We look for a band gap of 2.73 eV, within 0.10 eV, among 10 crystals that contain oxygen. Each candidate gets its own AM05 calculation in Quantum ESPRESSO.

The following table gives the mean atomic mass, known in advance, for all candidates:

```
candidate         mean atomic mass (u)
BaTiO3 (R3m)                     46.64
SnPbO3 (P4mm)                    74.78
TiSiN2O (P2_1)                   23.99
Li2NbBiO6 (R-3)                  41.18
LiNbO3 (R3m)                     29.57
La2YScO6 (P3m1)                  50.77
CO2 (P3_121)                     14.67
WO2 (P4_2/mnm)                   71.95
TiSi2GeN4O2 (P1)                 26.47
WO3 (ReO3 type)                  57.96
```

We rely on a trend seen in crystals that contain oxygen. There, the band gap is mostly smaller when the mean atomic mass is higher. The trend applies only to crystals that contain oxygen.

We start with SnPbO3, which gives 1.07 eV.

Too low. Next comes WO3, whose mean atomic mass is lower at 57.96 u. Its result is 0.56 eV.

WO3 does not follow the rule of thumb. Its result lies further from the target. The mean atomic mass is clearly not the only factor, and the search goes on. Since the result is too low, the next choice is LiNbO3, with a lower mean atomic mass of 29.57 u. The calculation gives 2.76 eV.

The result matches the target within the tolerance. The search ends with this crystal after three runs.